The question was at which pressure the volume per atom of ZnSe2C2 (Pc) reaches 14.896 Å³, to within 0.090 Å³. I've tried to answer it with PBEsol calculations in GPAW. We can run at 0, 2, 4, 6 and 8 GPa, but not at anything in between or beyond those.

At 0 GPa, the starting point, the result was 15.061 Å³. Because pressure lowers the volume per atom, a value that is too high tells you which side of the range to search. I therefore went to 2 GPa and got 14.601 Å³. None of the available settings gets within the tolerance. The target of 14.896 Å³ sits between the results for 0 GPa and 2 GPa, adjacent settings, and the better of them is 0 GPa with 15.061 Å³. A linear interpolation suggests the target would be reached at about 0.7 GPa.